Calculations in GPAW with PBEsol give the mean nearest-neighbour distance of one candidate at a time. The search covers 11 crystals that contain potassium. The target is 2.74 Å, within 0.03 Å.

For every candidate, the mean atomic mass is known in advance:

```
candidate     structure  mean atomic mass (u)
K2VAgTe4           Fddd                  93.4
KAg2PS4           I-42m                  51.8
K2Be2BiAs         P-6m2                  63.4
K2AuBiI6          Fm-3m                 124.6
KYSn2O6            Amm2                  46.1
K4BeAsP             R3m                  38.8
K10Au2AsP3         P3m1                  59.5
K2TeOF4            Cmcm                  37.2
RbK2Ti3P3Br6      P-62m                  58.6
KCdP             P4/nmm                  60.8
KLuS2              R-3m                  69.5
```

The choice is guided by earlier results. In crystals that contain potassium, a higher mean atomic mass mostly comes with a larger mean nearest-neighbour distance.

Candidate one is K2TeOF4. Its calculated mean nearest-neighbour distance is 2.16 Å.

Below target, so the search turns to a higher mean atomic mass. K2VAgTe4 has 93.4 u and gives 2.79 Å.

Too high. We move to a lower mean atomic mass and pick KLuS2 (69.5 u). The result is 2.79 Å.

Above target, so the search turns to a lower mean atomic mass. K2Be2BiAs has 63.4 u and gives 2.74 Å.

The result matches 2.74 Å within the tolerance. The search among the crystals stops here.